This protocol describes a search for the shear strain between [110] and [001] at which the mean nearest-neighbour distance of BaHf2PbO6 (P4/mmm) equals 2.235 Å within 0.001 Å. All runs use PET-OMat-S+D3(BJ) in UPET 0.3.1. For this question, only the settings 0, +2.25, +4.5 and +6.75 % are open to us in the runs.

The starting point is 0 %, with a result of 2.243 Å. Because the opening run was made at an extreme setting and already gave a value that is too high, the search can only move in one direction. We continue with +2.25 %, which yields 2.240 Å. A straight line through the two latest points gives about +6.0 %. We run the nearest available setting, +6.75 %, and get 2.231 Å. Drawing a straight line through the last two results, we expect the target near +4.8 %. The closest setting we can use is +4.5 %. It gives 2.235 Å. This lies within the tolerance around the target of 2.235 Å, so the search ends after four runs.